The task was to find the pressure that brought the lattice parameter c of RuAs2 (Pnnm) to 2.9251 Å, within 0.0020 Å. Calculations were done with PBEsol in Quantum ESPRESSO. The search was limited to the settings for which runs were possible, namely 0, 2, 4 and 6 GPa.

A first run at 0 GPa gave 2.9695 Å. 2 GPa came next and gave 2.9540 Å. It was chosen because the value had been too high and pressure usually shortens the lattice parameters.

A linear estimate from the last two runs put the target near 5.7 GPa, so we ran at 6 GPa, the closest setting available. It gave 2.9254 Å. It was within the tolerance, so the search stopped there.